**The biaxial strain in the (001) plane required for a chosen volume per atom in Ta3Ru5W2 (P2/m)**

The task is to find the biaxial strain in the (001) plane that puts the volume per atom of Ta3Ru5W2 (P2/m) at 15.82 Å³, with a tolerance of 0.03 Å³. We calculate with MACE-MPA-0, using MACE 0.3.16. The available settings are -2, -1, 0, +1 and +2 %. There are no runs at any other setting.

First run, at -2 %: 15.32 Å³. Current value: too low. The physics says that stretching a crystal usually gives it more volume, so the next setting is -1 %, and it yields 15.48 Å³. A linear estimate from the last two runs gives about +1.1 %. The closest available setting is +1 %, and it gives 15.82 Å³. That meets the target of 15.82 Å³ within the tolerance, which ends the search.